The aim is a minimum direct gap of 1.61 eV (tolerance 0.02 eV) for MoS2 (R3m), to be reached by adjusting the number of layers. All runs are carried out with GPAW 26.7.0 at the PBE+D3(BJ) level. Only the settings 1, 2, 3 and 5 layers can be used for runs.

The initial run is carried out at 5 layers and gives 1.45 eV.

The first run was made at an extreme of the available settings, and the value obtained was too low. Only the settings on one side therefore remain, and 3 layers is taken next. It gives 1.60 eV.

The result agrees with the target, 1.61 eV, to within the tolerance. The search is therefore stopped.